## Search for the share of Si replaced by Sn that yields a specified lattice parameter c in Si5GeN8 (Pm)

The share of Si replaced by Sn at which the lattice parameter c of Si5GeN8 (Pm) reaches 8.70 Å, within 0.05 Å, is determined from calculations with MACE-MPA-0 in MACE. Only the settings 0, 20, 60, 80 and 100 % could be sampled in the runs.

Starting at 100 %, the calculation yields 8.79 Å. With the first run placed at the extreme setting and its value too high, all remaining candidates lay on one side. Of these, 80 % was calculated next and yielded 8.55 Å. Neither 80 % nor 100 % gives a result within the tolerance of the target, although these neighbouring settings bracket 8.70 Å. The closest result is that of 100 %, 8.79 Å. By linear interpolation, the target would be reached at about 92 %.